At which share of S replaced by Se does the lattice parameter b of Li2SO4 (P2_1/c) reach 5.1376 Å, within 0.0100 Å? We answer this with r2SCAN calculations in the unnamed plane-wave code. The settings available for the runs are 0, 25, 50, 75 and 100 %, and no others.

The search opens with a run at 50 %, which gives 5.0377 Å. Too low so far. To learn which way to move, we add a run at 0 %, which gives 4.9454 Å. The value moved away from the target, so we turn around and try 75 %. The result is 5.0859 Å. Right direction, but still short. Going on to 100 % gives 5.1373 Å. The value lies within the tolerance of the target, so no further runs are needed.

Below is the full list of runs, kept in the order in which they were done.

```
share replaced (%)   b (Å)
50                  5.0377
0                   4.9454
75                  5.0859
100                 5.1373
```